This search targets an ionisation energy of 5.66 eV (within 0.01 eV) for HfPt3Se8 (single layer) by varying the biaxial strain in its plane. All runs use PBE in CP2K. Only the settings 0, +0.8, +1.6 and +2.4 % could be computed, so the answer has to be chosen from among them.

A first calculation at 0 % results in 5.43 eV. My first result, obtained at one limit of the settings, was below the target. With only one direction left to explore, I ran +1.6 % next and obtained 5.59 eV. A straight line through the last two runs reaches the target at about +2.30 %. The nearest available setting is +2.4 %, which gives 5.66 eV. This matches the target of 5.66 eV within the tolerance, so I stopped the search after three runs.